### The pressure of Pt (bcc) as a function of volume per atom, with a search for a target value

The question is which volume per atom brings the pressure of Pt (bcc) to 23.7 GPa within 2.0 GPa. I calculate this with revPBE in VASP. The available settings are 14.767, 15.409, 15.495, 15.839 and 17.335 Å³, and I have no runs between them.

The run at 15.495 Å³ comes first and gives 9.5 GPa. The last result was too low. Since a smaller volume means a higher pressure, the target lies toward 15.409 Å³, and that run gave 9.7 GPa. Still short of the target, though on the right track, I continue to 14.767 Å³ and obtain 22.9 GPa. With this, the search is done. The result is within the tolerance, and it took three runs.